For K4SeS (R-3m), the strain along [0001] under uniaxial stress is sought at which the maximum zone-centre phonon frequency without LO shift comes to 171.9 cm⁻¹, within 0.6 cm⁻¹. Each run is a calculation with PBEsol in VASP 6.6.1. The set of settings at which calculations were possible is limited to -1.6, -0.8, 0, +0.8 and +1.6 %.

The starting point is 0 %, for which the calculation returns 175.2 cm⁻¹. The value lies above the target. To establish the direction in which to proceed, a second run is made at −1.6 %, with the result 181.1 cm⁻¹. On a linear estimate from the last two points, the target should be reached at roughly +0.89 %. At +0.8 %, the nearest setting available, the calculation gives 172.1 cm⁻¹. With this result inside the tolerance, the search is complete after three runs.